Tuning the mean nearest-neighbour distance of SiGe (P-6m2) by strain along [11-20] under uniaxial stress

The strain along [11-20] under uniaxial stress is varied until the calculated mean nearest-neighbour distance of SiGe (P-6m2) comes within 0.0006 Å of 2.3734 Å. All runs use PBEsol in VASP 6.6.1. No settings other than -2, -1, 0, +1 and +2 % are accessible to calculation.

The first run, at 0 %, gives 2.3784 Å. At this stage the result was too high. It is known that stretching a crystal usually moves its atoms apart. Accordingly, the search moved to -2 %, where the calculated value was 2.3687 Å.

Drawing a straight line through the two latest results gives about -1.0 % for the target. The run is made at -1 %, the nearest available setting, and yields 2.3735 Å. As this is within the tolerance of the target value, no further runs were made. The search required three runs.